Calculations with r2SCAN in the unnamed code were used to determine at which thickness of a film with (010) faces the surface energy of NiPt3Si4 (P2_1/m) comes to 1.628 J/m², within 0.003 J/m². Runs are available at 3.5, 5.3, 7.1 and 8.8 Å and at no other settings, which means the setting in question can only be one of these.

The initial run is made at 8.8 Å and gives 1.651 J/m². With the first run placed at an extreme setting and its result too high, the remaining choices all lay on one side of it. The search therefore continued with 7.1 Å, and the result there was 1.638 J/m². The change went the right way but fell short, and a run further along, at 5.3 Å, yields 1.630 J/m². That is close enough to 1.628 J/m² to fall within the tolerance, and no further runs were needed.